Screening crystals of space group P-43m by transverse speed of sound

Among 13 crystals of space group P-43m, we look for one with a transverse speed of sound of 3.857 km/s within 0.070 km/s. PET-OMat-S calculations in UPET handle one candidate after the other.

The table below shows the mean nearest-neighbour distance of each candidate, as found in earlier calculations.

```
candidate	mean nearest-neighbour distance (Å)
GaIn3As4	2.58
GaIn3Sb4	2.78
SiGe7	2.46
GaIn3P4	2.48
Mg3Ag2S4	2.54
GaB3P4	2.06
VMn3Fe4Co4Si4	2.42
LuY3Ni4Sb4	2.73
Li4Ga4Si3Ge	2.55
Ga3BP4	2.17
V4Ni4Si3Sn	2.38
Zr3TiCo4Sb4	2.61
Mn4Fe7RhSi4	2.41
```

Earlier results for crystals of space group P-43m show that those with a larger mean nearest-neighbour distance mostly have a lower transverse speed of sound. This guides the choice among the candidates. For GaIn3Sb4, the first candidate, the calculation yields 1.854 km/s. Since the value is too low, we move to a smaller mean nearest-neighbour distance and calculate V4Ni4Si3Sn (2.38 Å), which yields 3.464 km/s. That is too low, so the next candidate has a smaller mean nearest-neighbour distance: Ga3BP4, at 2.17 Å. It gives 3.877 km/s. That matches the target of 3.857 km/s within the tolerance, and the search ends after three runs.